Screening work functions of films that contain germanium

This entry looks for a work function of 5.0 eV, to within 0.1 eV, among 11 films that contain germanium, calculating one candidate at a time with r2SCAN in the unnamed code.

Earlier calculations already give the mean nearest-neighbour distance of every candidate, listed below.

```
candidate,crystal structure,film,mean nearest-neighbour distance (Å)
GeN2(110),Pa-3,6.6 Å,1.569
ThGe2(001),Cmcm,4.0 Å,2.676
Ti4PtSi2Ge(010),–,"7 Å, Pt at the surface",2.552
NbGe2(11-20),P6_222,5.8 Å,2.627
Y2CoNiGe(100),–,"8 Å, Co at the surface",2.520
HfGe2(100),–,"8 Å, Ge at the surface",2.620
V2Ru3Ge2(11-20),R3m,6.2 Å,2.465
ZrTiSi2Ge2(110),F222,4.4 Å,2.547
W2Si3Ge(010),Amm2,11.5 Å,2.541
Cu3Ge(10-10),P6_3/mmc,13.6 Å,2.534
CoIrSiGe(100),P2_1,18.4 Å,2.316
```

Previous data on films that contain germanium link a larger mean nearest-neighbour distance to a smaller work function in most cases, and that steers which candidate comes next.

For V2Ru3Ge2(11-20), the first candidate, the calculated work function is 4.6 eV.

Since this falls short, a candidate with a smaller mean nearest-neighbour distance is chosen: CoIrSiGe(100) (2.316 Å), which returns 4.6 eV.

With the value too low, GeN2(110) comes next for its smaller mean nearest-neighbour distance of 1.569 Å, and it gives 5.0 eV.

That matches the target within tolerance, and the search ends with this crystal.